**Finding the share of Mg replaced by Zn that gives MgF2 (P4_2/mnm) a target band gap**

I searched for the share of Mg replaced by Zn that gives MgF2 (P4_2/mnm) a band gap of 5.569 eV, accepting a deviation of 0.200 eV. All runs used vdW-DF-cx with VASP 6.6.1. These values refer to structures relaxed beforehand with r2SCAN. Calculations can only be run at the following settings: 0, 25, 50, 75 and 100 %.

At 50 %, the calculation gives 4.770 eV. This falls short of the target. To find out which direction raises it, a second run at 0 % was made, giving 7.266 eV. A straight line through the last two runs reaches the target at about 34 %. The nearest available setting is 25 %, which gave 5.649 eV. This agrees with 5.569 eV within the tolerance, so no further runs are needed.

For completeness, the runs are listed here in the order in which they were done.

\begin{tabular}{lr}
\hline
share replaced (\%) & band gap (eV) \\
\hline
50 & 4.770 \\
0 & 7.266 \\
25 & 5.649 \\
\hline
\end{tabular}